The pressure required for the lattice parameter a of Ru (hcp) to reach 2.6803 Å, within a tolerance of 0.0010 Å, is located by a series of WC runs in SIESTA 5.4.2. Only the settings 0, 2, 4, 6 and 8 GPa were accessible to the calculations.

A value of 2.6997 Å results from the initial calculation at 0 GPa. Because pressure usually shortens the lattice parameters and the current value was too high, 4 GPa was chosen for the next run, giving 2.6892 Å.

From a straight line through the two most recent results, the target is expected at about 7.4 GPa. At 8 GPa, the nearest available setting, 2.6798 Å is obtained. The result falls within the tolerance, and the search was terminated at this point.